### Locating the strain along [11-20] under uniaxial stress at which Ru (hcp) attains a given transverse strain

We seek the strain along [11-20] under uniaxial stress at which the transverse strain of Ru (hcp) equals -0.32 % to within 0.03 %. The calculations use r2SCAN as implemented in GPAW. Runs are limited to -1.5, -0.75, +0.75 and +1.5 %, and no intermediate settings are available.

At -1.5 %, the starting point, the result is 0.35 %. So far the value is too high. It is known that a crystal that is stretched in one direction usually shrinks across it. The search therefore moves to +0.75 %, which gives -0.17 %.

The last two results define a straight line that meets the target at about +1.40 %. At +1.5 %, the nearest setting available, the value is -0.34 %. This lies within the tolerance, and the search is complete after three runs in total.